Question: which pressure gives Ge4TeSeS2 (I-4m2) a density of 5.40 g/cm³, to within 0.03 g/cm³? Runs with VASP 6.6.1 at the r2SCAN level settle it. The calculations are limited to 0, 2, 4 and 8 GPa.

At 0 GPa, the starting value is 5.26 g/cm³. With the value too low and given that pressure raises the density, the search continues at 4 GPa: 5.57 g/cm³. A linear estimate from the last two runs puts the target at about 1.8 GPa, so we run the closest setting, 2 GPa, and get 5.42 g/cm³. The result is within tolerance, which ends the search after three runs.

Every run, listed in the order it was made:

```
pressure (GPa)  density (g/cm³)
0                          5.26
4                          5.57
2                          5.42
```